This search concerned the biaxial strain in the (100) plane needed for ZnBeTeSe (Pmm2) to reach a density of 5.01 g/cm³, within 0.02 g/cm³. The density was calculated with PBE+D3(BJ), using VASP. The calculations were restricted to the settings 0, +1.2, +2.4 and +3.6 %, and no other values were accessible.

Starting at 0 %, the first result was 5.24 g/cm³. Because stretching a crystal usually lowers its density, and the value obtained so far was too high, the appropriate next setting was +2.4 %. It gave 5.02 g/cm³. This was within the tolerance, and the search ended there.